**Screening crystals that contain tungsten for a given electron mean free path at 300 K**

The electron mean free path at 300 K of 11 crystals that contain tungsten is calculated one candidate after another with PBEsol in the unnamed code, until one is within 0.4 nm of 13.8 nm. From earlier calculations, the Fermi velocity of each candidate is known. The values are given in the following table.

\begin{tabular}{lr}
\hline
candidate & mean Fermi velocity (×10⁵ m/s) \\
\hline
WMoN2 (P3m1) & 3.71 \\
WMo (Cmmm) & 7.77 \\
NbW (Cmme) & 6.33 \\
WSi (WC type) & 4.91 \\
TiNbAlW (P4mm) & 2.76 \\
Nb3W (P4/mmm) & 5.61 \\
TiW3 (P4/mmm) & 6.07 \\
NiW3 (Cu3Au type) & 5.46 \\
WMo3 (P2/m) & 7.25 \\
TiTaW2 (P4mm) & 4.41 \\
WMoGe (R3m) & 3.41 \\
\hline
\end{tabular}

For crystals that contain tungsten, earlier results indicate that the electron mean free path at 300 K is mostly longer when the Fermi velocity is higher. This rule guided the next choice.

NbW is calculated first. Its electron mean free path at 300 K is 12.1 nm. Because the result is too low, WMo3 is calculated next, as its Fermi velocity of 7.25 ×10⁵ m/s is higher. It gives 13.5 nm. With this result the search is complete: this crystal is the one required.